**A target effective hole mass among crystals that contain scandium**

We look for an effective hole mass of 0.51 mₑ, to within 0.06 mₑ, among 14 crystals that contain scandium, calculating the candidates one by one with SCAN in VASP 6.6.1. The calculations start from structures that had already been relaxed with r2SCAN.

The table below gives the band gap for each candidate, as obtained in earlier calculations.

```
candidate    structure  band gap (eV)
LaScB2Te6          R-3          1.084
KScHf2O6          Amm2          3.898
LaScB2O6           R-3          5.323
Sc2GeTe2Se2      I-4m2          0.358
LaScB2S6           R-3          2.299
ScZn3InO6          R3m          1.416
Y2Sc2InN5         C2/m          1.165
Y2Sc2GaN5         C2/m          0.933
YSc2N3            P2/m          0.396
Y2Sc4AlGaN8         P1          0.957
YSc4N5            R-3m          0.339
LaSc3S6           Imm2          1.393
Sc2AlGaO6        P-6m2          3.786
LaYSc2O6        P4/mmm          3.018
```

For crystals that contain scandium, earlier results suggest that the effective hole mass is mostly larger where the band gap is larger. We let this guide the search. Our first choice is Y2Sc2InN5. Its effective hole mass is 0.58 mₑ. Too high, so we move to a smaller band gap and try Y2Sc4AlGaN8 (0.957 eV). Its result is 0.53 mₑ. This is the crystal we were looking for, and the search ends here.